# Which biaxial strain in the (11-20) plane gives In3Ni2 (P-3m1) the density we want?

For In3Ni2 (P-3m1), the aim is a density of 8.596 g/cm³, within 0.010 g/cm³. The question is what biaxial strain in the (11-20) plane gets there, and PBEsol calculations in SIESTA 5.4.2 answer it. Here the choice is restricted: a run can be set up at -1, 0, +1 and +2 %, but nowhere else.

To begin with, a calculation at 0 % yields 8.786 g/cm³. It is well established that stretching a crystal usually lowers its density. Given that the current value is too high, +2 % is the natural next choice, and it yields 8.600 g/cm³. That is within the tolerance, so the search ends after two runs.